The aim is to identify, among 11 crystals of three elements, a crystal whose elastic constant C12 is 79 GPa within 4 GPa. Candidates are calculated sequentially with PET-OMat-S, using UPET.

Earlier calculations give the following values of volume per atom for the candidates.

| candidate | structure | volume per atom (Å³) |
|---|---|---|
| BSbP2 | R3m | 19.7 |
| Fe2Co3Ge | P-3m1 | 11.7 |
| Al4Pt3Ir | R3 | 14.7 |
| Hg4TeSe3 | P-43m | 32.3 |
| GaAlN2 | P-4m2 | 11.2 |
| InCuPd2 | P3m1 | 16.4 |
| GaCuSi | half-Heusler | 16.2 |
| HgZnTe2 | P6_3mc | 33.1 |
| Mn4FeCo3 | P4/mmm | 11.4 |
| Mn3In2Co3 | P-4m2 | 14.3 |
| InCo2Ge | Heusler | 14.0 |

For crystals of three elements, earlier results indicate that the elastic constant C12 is mostly lower where the volume per atom is larger. This trend is used to select the next candidate.

For the first candidate, Mn3In2Co3, the elastic constant C12 comes out as 107 GPa. This is above the target, so a crystal with a larger volume per atom is taken next: BSbP2, with a volume per atom of 19.7 Å³. It gives 24 GPa. The last two results, taken on a straight line, reach the target at a volume per atom of approximately 16.1 Å³. The candidate closest to this value is GaCuSi (16.2 Å³), for which the result is 78 GPa. The result agrees with the target of 79 GPa within the tolerance, and this crystal is therefore the one that was sought.